## Searching crystals that contain lead for a wanted volume per atom

The task: among 11 crystals that contain lead, find one whose volume per atom is 29.86 Å³, within 0.70 Å³. We run PBE in VASP for one crystal at a time. The mean atomic mass is already known for every candidate. Here it is:

| candidate | structure | mean atomic mass (u) |
|---|---|---|
| PbO | Pbcm | 111.6 |
| PbO3 | Fm-3m | 63.8 |
| PbF2 | I4/mmm | 81.7 |
| Sn2PbS3 | P1 | 90.1 |
| FePb2O4 | I4/mmm | 76.3 |
| Pb4H | P6/mmm | 166.0 |
| Pb4TeSe3 | P4/mmm | 149.2 |
| Fe2PbO | P4/mmm | 83.7 |
| Pb2O | I4_1/amd | 143.5 |
| Pb3Cl2 | P-62m | 138.5 |
| SnPb2Se3 | Cmcm | 128.3 |

Earlier results for crystals that contain lead link the two properties: a higher mean atomic mass mostly comes with a larger volume per atom. This holds for crystals that contain lead, and we use it to guide the choice.

First up is PbF2, with a volume per atom of 15.33 Å³. This is too low, so we go to a crystal with a higher mean atomic mass. That is SnPb2Se3, with 128.3 u. Its result is 29.47 Å³. That is close enough to 29.86 Å³. This crystal is the one we wanted.